In-plane stress of Ba2BiSbO6 (R-3) as a function of biaxial strain in the (0001) plane

The biaxial strain in the (0001) plane is sought at which the in-plane stress of Ba2BiSbO6 (R-3) comes to -1.16 GPa, within 0.20 GPa. The in-plane stress is calculated with PBEsol in VASP. Restriction: the setting is limited to -1, -0.5, +0.5 and +1 %.

First run, at +1 %: 2.18 GPa. It is known that more stretching needs more tensile stress. With the value too high, the search moves to +0.5 %, which gives 1.10 GPa. A straight line through the last two runs reaches the target at about -0.55 %. The nearest available setting is -0.5 %, which gives -1.11 GPa. This is close enough to the target, and the search ends here after three runs.

Summary of runs in the sequence carried out:

\begin{tabular}{lr}
\hline
strain (\%) & in-plane stress (GPa) \\
\hline
1 & 2.18 \\
0.5 & 1.10 \\
-0.5 & -1.11 \\
\hline
\end{tabular}